Using r2SCAN+rVV10 in VASP, we calculate the formation energy of 12 crystals that contain cadmium one by one until a value of -1.146 eV/atom, within 0.040 eV/atom, is found.

As a starting point, earlier calculations supply the volume per atom of each candidate, summarised below.

```
candidate      structure  volume per atom (Å³)
ZnCd2Sn3O6          P4mm                 16.56
CdPbS2             P-6m2                 31.25
MgCd2Sn3O6          P4mm                 16.61
LiCdAs      half-Heusler                 20.46
CdCuPb2O4           P4mm                 15.69
CdGeO2              P4mm                 13.74
CdCl2               R-3m                 24.64
MgCdGe2O4           P4mm                 13.21
ZnCd3Se2S2            Cm                 25.25
K4CdAsP              R3m                 36.50
Zn3CdSeS3            R3m                 21.46
CdGeSe              P3m1                 22.53
```

To guide the choice, we rely on earlier results for crystals that contain cadmium: in these, a larger volume per atom is mostly found together with a higher formation energy.

The first candidate is MgCdGe2O4. Its formation energy is -1.419 eV/atom. We are below the target, so a crystal with a larger volume per atom comes next. For ZnCd2Sn3O6, with 16.56 Å³, the value is -1.155 eV/atom. This crystal therefore meets the target of -1.146 eV/atom within the tolerance, and the search ends after two runs.